Minimum direct gap across crystals that contain germanium: search for a target value

Among 12 crystals that contain germanium, we look for one whose minimum direct gap equals 1.650 eV, within 0.100 eV, calculating one candidate after another with r2SCAN in the unnamed plane-wave code. For each candidate, earlier calculations supply the volume per atom, shown in the table that follows.

| candidate | structure | volume per atom (Å³) |
|---|---|---|
| ZnGeO3 | R3c | 9.5 |
| Ba2SiGeO6 | Fm-3m | 11.4 |
| TiPtGe | half-Heusler | 17.5 |
| MgZn2Ge3O6 | P3m1 | 15.1 |
| Ga2SiGeO7 | Cm | 11.0 |
| Ca2Ge3O8 | C2/m | 11.6 |
| Si7Ge | Pm | 20.4 |
| K2Ge2Pb2O7 | P-3 | 17.6 |
| Si3GeO8 | P2/m | 8.2 |
| HfGeO4 | P-4m2 | 10.5 |
| Ge8Te4SeS3 | R-3m | 23.4 |
| Mg2Ge | antifluorite | 21.5 |

Among crystals that contain germanium, a larger volume per atom mostly goes with a smaller minimum direct gap, according to earlier results. The search uses this to choose among the candidates.

The search begins with Ga2SiGeO7. Its minimum direct gap comes out at 3.574 eV. Too high, so we turn to TiPtGe, whose volume per atom of 17.5 Å³ is larger. It gives 1.981 eV. A linear estimate from the last two results points to a volume per atom near 18.9 Å³. The closest remaining candidate is K2Ge2Pb2O7, at 17.6 Å³, and it yields 3.735 eV. The result for K2Ge2Pb2O7 moves away from the target, against the rule of thumb, so the volume per atom does not decide the outcome alone. The search continues. Since the value is too high, the next choice is Mg2Ge, with a larger volume per atom of 21.5 Å³. The calculation returns 1.667 eV. That identifies the crystal in question, which ends the search after four runs.